Among 13 films with (110) faces, which one has an electron affinity of 4.665 eV, to within 0.080 eV? Each candidate is calculated in turn with PBEsol+D3, using GPAW. The crystal structures had been relaxed with PBEsol before these calculations were carried out.

For each candidate the band gap is known from earlier work, and the values are shown below.

| candidate | crystal structure | film | band gap (eV) |
|---|---|---|---|
| MgSe(110) | zinc blende | 10.5 Å | 2.66 |
| In2SbAs(110) | – | 9 Å, As at the surface | 0.64 |
| ZnSnP2(110) | I-42d | 4.0 Å | 1.11 |
| SiC(110) | zinc blende | 6.2 Å, H-capped | 2.43 |
| ZnS(110) | zinc blende | 9.5 Å | 2.38 |
| GaN(110) | zinc blende | 4.8 Å | 1.33 |
| Cu4SeO(110) | P-43m | 13.2 Å | 0.40 |
| GaSb(110) | zinc blende | 17.3 Å | 0.41 |
| InSb(110) | – | 9 Å, Sb at the surface | 0.70 |
| BP(110) | zinc blende | 12.8 Å | 0.30 |
| Na2ZnGeO4(110) | C222_1 | 10.9 Å | 2.68 |
| BPC2(110) | – | 11 Å, B at the surface | 0.37 |
| BAs(110) | zinc blende | 6.8 Å | 0.45 |

Among films with (110) faces, a larger band gap has mostly gone with a smaller electron affinity in earlier results. This helps us decide which candidate to try.

The search begins with BP(110), for which the result is 5.203 eV.

Since the value is too high, we try InSb(110), whose band gap is larger at 0.70 eV. The result is 3.867 eV.

The last two results, joined by a straight line, point to a band gap near 0.46 eV. We therefore try BAs(110) (0.45 eV), the nearest remaining candidate, and obtain 4.703 eV.

As this falls within the tolerance, the search ends with this crystal, after three runs in total.